### Picking a crystal with a set bulk modulus from crystals that contain vanadium

Among 15 crystals that contain vanadium, which one reaches a bulk modulus of 142 GPa, within 7 GPa? Candidates are calculated one by one with PBEsol in VASP.

Earlier calculations give the volume per atom of every candidate, listed below.

| candidate | structure | volume per atom (Å³) |
|---|---|---|
| Ca3VSe4 | Pm-3m | 23.372 |
| VMo3 | Cmmm | 14.756 |
| VNiSb | half-Heusler | 16.397 |
| TaVN2 | Pmm2 | 9.588 |
| V2W | cubic Laves | 13.828 |
| VWSi4 | Cmmm | 12.997 |
| VB | rock salt | 9.579 |
| TaVC | P3m1 | 12.186 |
| TiVSi | P4/nmm | 13.986 |
| VRuN | P4/nmm | 10.267 |
| HfVCN | P4/mmm | 10.437 |
| NbV | P4/mmm | 15.266 |
| BiVO4 | I4_1/a | 12.595 |
| VWSi2Ge2 | P4/mmm | 13.763 |
| VAu | P4/nmm | 15.029 |

For crystals that contain vanadium, earlier results suggest that a larger volume per atom usually comes with a lower bulk modulus, so the choice follows that trend.

The first candidate is Ca3VSe4, and its bulk modulus comes out as 57 GPa. That is too low, so a crystal with a smaller volume per atom comes next: NbV, whose volume per atom is 15.266 Å³. It gives 186 GPa. A straight line through the last two results puts the target at a volume per atom of about 18.031 Å³. Of those left, VNiSb comes nearest (16.397 Å³), and it gives 139 GPa. With that, the search is over, since this crystal meets the target within tolerance.